Finding a crystal with a wanted interlayer binding energy among sheets that contain selenium

Among 16 sheets that contain selenium, which has an interlayer binding energy of 0.562 J/m²? We accept a deviation of 0.020 J/m². The interlayer binding energy comes from PBE+D3(BJ) calculations in GPAW, one candidate at a time. Earlier calculations give the layer spacing of each candidate:

```
candidate                           form  layer spacing (Å)
Bi2Se3              parallel, Se over Bi              9.848
In2SeS               parallel, Se over S              8.937
NiPtSe2          turned 180°, Se over Se              6.333
Ga2TeSe    turned 180°, Se over a hollow              8.042
TiTeSe              parallel, Se over Se              6.260
BiAsTeSe2        turned 180°, Te over Bi              9.668
WSe2                 parallel, Se over W              6.403
NbTeSe              parallel, Se over Te              7.061
HfTeSe           turned 180°, Te over Te              6.474
PtTeSe              parallel, Te over Te              4.993
Ga2SeS      turned 180°, S over a hollow              7.806
ScGeSbSe4           parallel, Se over Sc             12.827
MoSe2               parallel, Se over Mo              6.354
ScSbTe2Se        turned 180°, Te over Se              9.945
NbSe2      turned 180°, Se over a hollow              6.129
GeSeS             turned 180°, Se over S              6.602
```

For sheets that contain selenium, earlier results show that a larger layer spacing mostly goes with a lower interlayer binding energy. This guides the choice. The first calculation, for Ga2TeSe, gives an interlayer binding energy of 0.305 J/m². The result falls short of the target, so a smaller layer spacing is needed. PtTeSe has 4.993 Å and gives 0.721 J/m². A straight line through the last two results puts the target at a layer spacing of about 6.158 Å. The closest remaining candidate is NbSe2, at 6.129 Å. It gives 0.612 J/m². With a straight line through the last two results, we expect the target near a layer spacing of 6.650 Å. We take GeSeS (6.602 Å) and get 0.215 J/m². The last two results, joined by a straight line, point to a layer spacing of about 6.189 Å. Nearest among the remaining crystals is TiTeSe, with 6.260 Å. Its result is 0.553 J/m². This is the crystal we looked for.